### Adjusting biaxial strain in the (0001) plane to reach a target volume per atom in Y2Ni2SiTe (R3m)

At which biaxial strain in the (0001) plane does the volume per atom of Y2Ni2SiTe (R3m) come to 19.477 Å³, to within 0.020 Å³? This question is addressed through PET-MAD-S 1.6 calculations carried out in UPET 0.3.1. Only the settings -3, -2, -1 and 0 % are open to calculation in the present work.

The initial run was made at 0 % and produced 19.922 Å³.

Because stretching a crystal usually gives it more volume, a value that is too high indicates which side of the range to pursue. The run at -2 % was chosen on that basis and yields 19.569 Å³.

As the last step did not go far enough, though in the right direction, the next setting was -3 %. It produced 19.467 Å³.

The result is within the tolerance, so no further runs are required.

Between the runs, an interpolation places the exact value of 19.477 Å³ at about -2.90 %.